The task is to find a crystal with a band gap of 2.33 eV, within 0.10 eV, among 8 crystals of space group Imm2 that contain nitrogen. Calculations run one by one with HSE06 in the unnamed code. The crystal structures were relaxed beforehand with PBEsol.

The mean atomic mass is already known for every candidate:

\begin{tabular}{lr}
\hline
candidate & mean atomic mass (u) \\
\hline
YScGa2SbN5 & 47 \\
Ga2InN3 & 49 \\
YSc2In3N6 & 51 \\
Hf2Ti2TaN5 & 70 \\
AlGa2N3 & 35 \\
ScGa2N3 & 38 \\
GaIn2N3 & 57 \\
YSc2In2N5 & 48 \\
\hline
\end{tabular}

For crystals of space group Imm2 that contain nitrogen, earlier results link mean atomic mass and band gap. A higher mean atomic mass mostly means a smaller band gap. The next candidate is chosen on that basis.

GaIn2N3 is calculated first. It gives 1.08 eV.

Too low. So the next pick has a lower mean atomic mass. YSc2In2N5, with 48 u, gives 2.32 eV.

This crystal fits. The search is complete after two runs.